15 crystals that contain sulfur are candidates. Target mean nearest-neighbour distance: 2.3388 Å, within 0.0400 Å. Each is calculated in turn with PBE in VASP. Known mean atomic mass of the candidates:

| candidate | structure | mean atomic mass (u) |
|---|---|---|
| SO3 | R-3c | 20.0 |
| Cd5PbS6 | Cm | 80.1 |
| Na2BiSbSeS3 | Imm2 | 69.0 |
| MoSO6 | P4/mmm | 28.0 |
| Zn4SeS3 | Amm2 | 54.6 |
| ZnCd3SeS3 | Pmm2 | 72.2 |
| Cd4Hg4Te3Se4S | Imm2 | 123.9 |
| HfSnSO3 | Cm | 62.9 |
| Zn2CdSeS2 | P3m1 | 64.4 |
| Zn2Hg3PbS6 | P3m1 | 94.3 |
| LiNbS2 | P6_3/mmc | 41.0 |
| Na3SbS4 | P-42_1c | 39.9 |
| Zr2HfWS8 | C2/m | 66.8 |
| CuSbS2 | Pnma | 62.4 |
| NiRh2S4 | spinel | 56.1 |

Among crystals that contain sulfur, a higher mean atomic mass has mostly gone with a larger mean nearest-neighbour distance in earlier results. The choice follows this. Run 1 is Zn2Hg3PbS6, with mean nearest-neighbour distance at 2.5015 Å. To bring the result down, Cd5PbS6 was tried, having a lower mean atomic mass of 80.1 u. It gives 2.5840 Å. Contrary to the guide, Cd5PbS6 is further off. Mean atomic mass alone does not set the result. Continuing. To bring the result down, CuSbS2 was tried, having a lower mean atomic mass of 62.4 u. It gives 2.3526 Å. It is within tolerance, so this is the crystal sought.